At which biaxial strain in the (0001) plane does the density of SiC (R3m) reach 3.143 g/cm³, within 0.010 g/cm³? I answer this with PBE calculations in VASP. Runs are available at -2.4, -1.2, 0, +1.2 and +2.4 % and at no other settings.

The first run, at 0 %, gives 3.171 g/cm³. The value so far is too high. Since stretching a crystal usually lowers its density, I moved to +2.4 %, which gives 3.038 g/cm³.

With the target between the values at 0 % and +2.4 %, I choose +1.2 % next. The result is 3.104 g/cm³. Outcome: no suitable setting. 0 % and +1.2 % are neighbouring settings whose results enclose 3.143 g/cm³, but each misses the tolerance. Best of the two is 0 % (3.171 g/cm³). By linear interpolation the target would be met at about +0.5 %.